# Setting the mean nearest-neighbour distance of W2Mo2Te4Se3S (single layer) by adjusting the biaxial strain in its plane

This page records a search for the biaxial strain in its plane at which the mean nearest-neighbour distance of W2Mo2Te4Se3S (single layer) comes to 2.573 Å, with a tolerance of 0.001 Å. All runs use PBE in VASP. Only the settings 0, +0.5, +1 and +1.5 % are available for runs.

The search begins with a run at 0 %, giving 2.566 Å.

So far the result is too low, and we know that stretching a crystal usually moves its atoms apart. That points to +1 % as the next setting. It gives 2.573 Å.

This meets the target of 2.573 Å within the tolerance, so no further runs are needed.